Matching a target formation energy within crystals of four elements

I want to find which of 11 crystals of four elements has a formation energy of −1.78 eV/atom, within 0.06 eV/atom. I calculate the formation energy one candidate at a time with PBE in GPAW 26.7.0. Earlier calculations give the following mean nearest-neighbour distance for the candidates:

| candidate | mean nearest-neighbour distance (Å) |
|---|---|
| MgPb2SeS2 (Imm2) | 2.7788 |
| Hf2SiGeO8 (P-1) | 1.8825 |
| AlInCu2O4 (P-3m1) | 1.9275 |
| AlGa2Sb2As (Imm2) | 2.6030 |
| Mg6TeSe2S3 (P3m1) | 2.5235 |
| MgZnCdO3 (P3m1) | 2.0182 |
| Co2Ni2SiGe3 (Pm) | 2.3276 |
| Na2MoSnO6 (R-3) | 2.0280 |
| BaLaZn2Ge2 (P-6m2) | 2.8117 |
| Nb2InCoS2 (Pm) | 2.3511 |
| In3BiAsP (Pm) | 2.6746 |

Earlier results for crystals of four elements show that those with a larger mean nearest-neighbour distance mostly have a higher formation energy. I use this to guide the choice. The first candidate is Mg6TeSe2S3, and its formation energy comes out as −1.26 eV/atom. That is too high, so I take a crystal with a smaller mean nearest-neighbour distance: Co2Ni2SiGe3, with 2.3276 Å. It gives −0.33 eV/atom. Against the rule of thumb, Co2Ni2SiGe3 takes the value further from the target. So the mean nearest-neighbour distance is not the only factor, and the search continues. To bring the value down I go to a smaller mean nearest-neighbour distance: Hf2SiGeO8 at 1.8825 Å gives −2.65 eV/atom. The last two results define a straight line that reaches the target at a mean nearest-neighbour distance of about 2.0494 Å. Of the candidates not yet calculated, Na2MoSnO6 (2.0280 Å) is closest, and its result is −1.81 eV/atom. This crystal meets the target within the tolerance, and I stopped after four runs.